## Matching a target density within crystals of space group P6/mmm

A density of 4.1 g/cm³, within 0.3 g/cm³, is sought among 8 crystals of space group P6/mmm. The density of each candidate is obtained separately from a PBE calculation in VASP. What is known beforehand is the mean atomic mass of each candidate, as given below.

| candidate | mean atomic mass (u) |
|---|---|
| B5O | 11.7 |
| HfIrC2 | 98.7 |
| TiTa4 | 154.3 |
| Tl3ICl2 | 135.2 |
| SnO2 | 50.2 |
| SrAl3 | 42.1 |
| Ta2AlN3 | 71.8 |
| W2Cl3 | 94.8 |

Among crystals of space group P6/mmm, a higher mean atomic mass has generally gone together with a higher density in earlier results, which helps to decide which candidate to try. The search opens with HfIrC2, for which the result is 9.6 g/cm³. As the result is too high, the search moves to a lower mean atomic mass and takes B5O (11.7 u), which comes out at 2.7 g/cm³. A linear estimate through the previous two points places the target at a mean atomic mass near 29.4 u. Of the untried candidates, SrAl3 with 42.1 u lies closest and comes out at 2.9 g/cm³. As the result is too low, the search moves to a higher mean atomic mass and takes SnO2 (50.2 u), which comes out at 4.1 g/cm³. The value is close enough to the target of 4.1 g/cm³, so the search ends with this crystal.